Target: a bulk modulus of 61 GPa within 4 GPa, among 13 crystals that contain oxygen. Each candidate is calculated in turn with SevenNet-l3i5 in SevenNet 0.13.0.

The formation energy of each candidate is known from earlier calculations:

```
candidate   structure  formation energy (eV/atom)
ScGaSiGeO7         P1                      -2.408
GaInAg2O4        P2/c                      -1.131
YCd4SbO4       P4/mmm                      -1.232
Ba3Zr2SnO9       Cmmm                      -2.895
BaSrTaInO6      F-43m                      -2.655
HfPbO2F2          R3m                      -2.843
InCuO            C2/m                      -0.486
Ba2TiNbO6      P4/mmm                      -2.929
CuAsO            Pnma                      -0.344
BaSrHfTiO6      F-43m                      -3.234
Ba2HfPbO6       Fm-3m                      -2.544
HfCd2O4          Pbam                      -2.077
LaYScAlO6          R3                      -3.375
```

In earlier results for crystals that contain oxygen, the bulk modulus is mostly lower where the formation energy is higher. Candidates are chosen accordingly.

1. For BaSrTaInO6, the first candidate, the bulk modulus is 144 GPa.
2. This is too high, so a crystal with a higher formation energy comes next: InCuO, with -0.486 eV/atom. It gives 60 GPa.

The value falls inside the tolerance, so the search stops with this crystal.